Searching among crystals of two elements for a chosen density

We search 11 crystals of two elements for one with a density of 14.206 g/cm³, give or take 0.500 g/cm³, running EAM in LAMMPS for one candidate at a time.

The table below gives the mean atomic mass, known in advance, for each candidate.

| candidate | mean atomic mass (u) |
|---|---|
| AlNi (P4/mmm) | 42.8 |
| Al5Ni2 (I4/mmm) | 36.0 |
| Al3Pt (P4/mmm) | 69.0 |
| Ag2Pt (I4/mmm) | 136.9 |
| TiAl2 (I4_1/amd) | 33.9 |
| Pd3Pt2 (C2/m) | 141.9 |
| ReW4 (C2/m) | 184.3 |
| Ni3Cu5 (P2/m) | 61.7 |
| NiCu2 (C2/m) | 61.9 |
| FePd9 (P-6m2) | 101.4 |
| W4Mo (C2/m) | 166.3 |

For crystals of two elements, earlier results link a higher mean atomic mass to a higher density in most cases. That guides which candidate comes next. We start with NiCu2 and get 8.921 g/cm³. Too low. We pick FePd9 with a higher mean atomic mass of 101.4 u and obtain 11.581 g/cm³. Linear estimate: a mean atomic mass of about 140.4 u. Nearest remaining candidate: Pd3Pt2 (141.9 u). Result: 16.025 g/cm³. The linear estimate from the last two results points to a mean atomic mass near 125.3 u. The closest remaining candidate is Ag2Pt, at 136.9 u. Result: 14.296 g/cm³. That matches 14.206 g/cm³, and the search ends with this crystal after four runs.